Finding the biaxial strain in the (001) plane at which ScNi2 (cubic Laves) reaches a target strain normal to the plane

For ScNi2 (cubic Laves), we look for the biaxial strain in the (001) plane that gives a strain normal to the plane of -1.109 % within 0.100 %. Each run is a calculation with PBE in the unnamed code. Runs are available at -1, -0.5, +0.5 and +1 % and at no other settings.

At -1 %, the calculation yields 1.096 %. Because the current value is too high and a crystal that is stretched in a plane usually gets thinner across it, the setting is moved accordingly. The run at +0.5 % gives -0.551 %. From the last two runs, a linear estimate gives about +1.01 %. The next run is made at +1 %, the setting closest to it, with the result -1.102 %. This result lies within the tolerance of the target, and the search ends here.